Which of 11 crystals of space group P3m1 has a minimum direct gap of 1.6 eV, within 0.1 eV? The minimum direct gap is calculated with B3LYP in PySCF for one candidate at a time. Before these calculations, all structures were relaxed with PBEsol. For all candidates, the mean atomic mass is already available, as listed below.

| candidate | mean atomic mass (u) |
|---|---|
| Ga2InAs3 | 79.8 |
| AlInP2 | 50.9 |
| Cd2HgTe3 | 134.7 |
| Al3SbAsP | 51.4 |
| LaAlO3 | 42.8 |
| B2PN | 16.7 |
| Cd2TeSe | 107.8 |
| Y2CdSe4 | 86.6 |
| HgCdTe2 | 142.1 |
| Cd2HgS3 | 86.9 |
| Ga2InP3 | 57.9 |

Among crystals of space group P3m1, a higher mean atomic mass mostly goes with a smaller value of minimum direct gap, according to earlier results. The search makes use of this.

The calculation for LaAlO3, taken first, yields 4.7 eV.

Too high a value calls for a higher mean atomic mass, so HgCdTe2 (142.1 u) follows. It gives 0.8 eV.

From a linear estimate, the target corresponds to a mean atomic mass of about 121.7 u. The search continues with Cd2HgTe3, whose mean atomic mass of 134.7 u is nearest, and obtains 1.2 eV.

This result is too low, so the next candidate has a lower mean atomic mass: Cd2HgS3, with 86.9 u. It gives 1.6 eV.

With this result the search for a crystal matching 1.6 eV is complete.